To find the pressure at which K3AuO (Pm-3m) has a density of 3.98 g/cm³ (within 0.05 g/cm³), I ran a series of PBEsol calculations in VASP 6.6.1. Runs are possible at 0, 1.5, 3 and 4.5 GPa and at no other settings.

At 0 GPa, the calculation gives 3.89 g/cm³. At this point the result is too low. It is known that pressure raises the density, so the search moves to 1.5 GPa. This gives 4.14 g/cm³. Neither 0 GPa nor 1.5 GPa gives a result within the tolerance, although the target of 3.98 g/cm³ lies between their results and the two are neighbouring settings. The search therefore ends with no match. The better of the two is 0 GPa, at 3.89 g/cm³, and a straight line between the results would meet the target near 0.5 GPa.